# Searching crystals of space group Pmn2_1 that contain fluorine for a crystal with the band gap I need

Among 10 crystals of space group Pmn2_1 that contain fluorine, I looked for one with a band gap of 0.72 eV (within 0.10 eV), calculating the candidates one after another with rev-vdW-DF2 in VASP. Earlier calculations already give the mean nearest-neighbour distance for every candidate, as listed here:

| candidate | mean nearest-neighbour distance (Å) |
|---|---|
| SrSiS2F2 | 2.0018 |
| SiSnSe2F2 | 2.0970 |
| SiPbS2F2 | 2.0351 |
| Ge2AsF | 2.3285 |
| Sn2PF | 2.4551 |
| MgGeF4 | 2.0084 |
| MgSnF4 | 2.0976 |
| Ge2NF | 2.0577 |
| SiSnS2F2 | 2.0068 |
| SiSnTe2F2 | 2.2182 |

Among crystals of space group Pmn2_1 that contain fluorine, earlier results indicate that a larger mean nearest-neighbour distance usually goes with a smaller band gap. That trend is used to guide the search. Starting with MgGeF4, the calculation gives 4.21 eV. Being too high, this calls for a candidate with a mean nearest-neighbour distance that is larger. Sn2PF, at 2.4551 Å, gives 0.49 eV. The result is too low, so a crystal whose mean nearest-neighbour distance is smaller comes next. That is Ge2AsF (2.3285 Å), which gives 0.63 eV. Since this meets the target value 0.72 eV, the search is finished.